### Finding a crystal with a chosen Young's modulus among crystals of space group P2/m that contain germanium

Here we search among 12 crystals of space group P2/m that contain germanium for a Young's modulus of 146.02 GPa. A result within 8.00 GPa counts as a match. We calculate the candidates one after another with MACE-MPA-0 in MACE 0.3.16.

Before we begin, it helps to look at the formation energy of each candidate. The values come from earlier calculations and are shown below.

```
candidate     formation energy (eV/atom)
ZrSi2GeO8                         −2.603
Mg2ZnGeO4                         −1.893
Ge4Te2SeS                         −0.139
ZnFe6Ge                            0.068
La2Mn3Ir3Ge4                      −0.491
Hf3GeO8                           −3.171
GeSn3O8                           −1.785
SiGeSn2O8                         −1.963
Ge2Sn4Se3S3                       −0.335
Zr3GeO8                           −3.011
Ti3GeO8                           −2.829
Cd4SiGeO8                         −1.606
```

When we choose among the candidates, a pattern from earlier results helps. In crystals of space group P2/m that contain germanium, those with a higher formation energy mostly have a lower Young's modulus.

1. The first candidate is Hf3GeO8. Its Young's modulus comes out as 254.67 GPa.
2. Since the value exceeds the target, the next candidate should have a higher formation energy. The calculation for GeSn3O8, whose formation energy is −1.785 eV/atom, gives 237.16 GPa.
3. To bring the value down, a crystal with a higher formation energy is needed. La2Mn3Ir3Ge4, with a formation energy of −0.491 eV/atom, gives 146.87 GPa.

That is within the tolerance, which means we have found the crystal we wanted.